Crystals of 5 elements: locating a target density

Which of 15 crystals of 5 elements has a density of 6.8 g/cm³, within 0.2 g/cm³? Candidates are calculated one after another with r2SCAN+rVV10 in the unnamed plane-wave code. Each candidate's mean atomic mass, known beforehand, is given in the following table.

| candidate | mean atomic mass (u) |
|---|---|
| Ba2SrCaTi4O12 (I4/mmm) | 39.29 |
| PH2C8OF3 (P-1) | 13.47 |
| Sn3Pb3TeSe2S3 (Cm) | 113.29 |
| H2SeC6S2I2 (P-1) | 36.23 |
| SrCaHfSnO6 (Pmmm) | 52.09 |
| H5SeC9ClO (P-1) | 14.33 |
| MgZnCd2S2O2 (Amm2) | 51.33 |
| MgZnAl2Ga2O8 (Imm2) | 29.36 |
| H2SeC6S2Br2 (P-1) | 29.00 |
| Sr2Ca2BiSbO (I4mm) | 86.02 |
| LaScFeBiO6 (R3) | 54.47 |
| CdCu2SnTe2S2 (Fmm2) | 84.69 |
| Nb2WMoSe6S2 (Pm) | 83.63 |
| SrHfTiPbO6 (Pmmm) | 61.72 |
| ZnBe3Te2SeS (Cm) | 57.33 |

Within crystals of 5 elements, earlier results link a higher mean atomic mass to a higher density in most cases, which guides the choice of candidates.

The first candidate is Sr2Ca2BiSbO, with a density of 5.1 g/cm³. Since the result falls short of the target, Sn3Pb3TeSe2S3 follows, its mean atomic mass being higher at 113.29 u. The result is 6.8 g/cm³. The search ends here, since this crystal meets the target of 6.8 g/cm³.